Search over pressure for a chosen density of LiCdH2 (P4/mmm)

At which pressure does the density of LiCdH2 (P4/mmm) reach 4.29 g/cm³, within 0.04 g/cm³? I answer this with r2SCAN calculations in VASP. The workflow only runs at a fixed set of settings, so I can choose among 0, 2.5, 5 and 10 GPa and no other values.

The first run, at 10 GPa, gives 5.00 g/cm³. So far the result has been too high. Pressure raises the density, which is why I chose 2.5 GPa for the next run. The result was 4.49 g/cm³. Drawing a straight line through the last two points, I expect the target at about -0.4 GPa. The run at 0 GPa, the nearest setting, gives 4.26 g/cm³. With that, the target is met and no further runs are needed.